**Among crystals of three elements, one crystal with the wanted band gap**

Among 12 crystals of three elements, the search is for a crystal with a band gap of 2.5 eV, allowing 0.1 eV. Each candidate's band gap is computed in turn with RPBE in PySCF 2.15.1. The crystal structures used here had previously been relaxed with r2SCAN. The table below gives the known mean atomic mass of every candidate.

```
candidate         structure  mean atomic mass (u)
CuAu5Sn6                R-3                 146.7
AlAgTe2               I-42d                  97.5
In2CdTe4               Ama2                 121.8
WMo2Si6                C222                  60.5
SrSnO3               P6_3mc                  50.9
Ta2AsP                 Imm2                 116.9
AgInTe2               I-42d                 119.5
PbZrO3     cubic perovskite                  69.3
PbTiO3     cubic perovskite                  60.6
La3TaO7                Cmcm                  64.5
TiPdSn         half-Heusler                  91.0
KTaO3      cubic perovskite                  53.6
```

In crystals of three elements, as earlier calculations show, a higher mean atomic mass mostly coincides with a smaller band gap. The search takes this tendency as its guide.

The first calculation, for CuAu5Sn6, yields 0.0 eV. The result falls short of the target, and the search turns to a lower mean atomic mass. The choice is TiPdSn, at 91.0 u, which yields 0.5 eV. Too low, then. Moving to a lower mean atomic mass leads to SrSnO3 (50.9 u), for which the calculation returns 2.5 eV. That matches the target of 2.5 eV, so this crystal is the one being looked for.